## Target maximum zone-centre phonon frequency without LO shift of WC (WC type) via control of biaxial strain in the (0001) plane

The question is at which biaxial strain in the (0001) plane the maximum zone-centre phonon frequency without LO shift of WC (WC type) equals 455 cm⁻¹, to within 2 cm⁻¹. It is answered by SevenNet-0 calculations carried out in SevenNet. Runs are available only at the following settings: 0, +1, +2 and +3 %.

The first run is made at 0 % and gives 467 cm⁻¹. The initial run, at the outermost available setting, gave a value that is too high. One side of the range is left. +2 % is tried next and yields 443 cm⁻¹.

Assuming a linear dependence between the last two runs gives +1.0 %. The closest setting available, +1 %, yields 456 cm⁻¹. The result agrees with the target of 455 cm⁻¹ within the tolerance. The search is complete after three runs.

The following table lists the runs above in the order in which they were made.

| strain (%) | max. phonon at Γ, no LO shift (cm⁻¹) |
|---|---|
| 0 | 467 |
| 2 | 443 |
| 1 | 456 |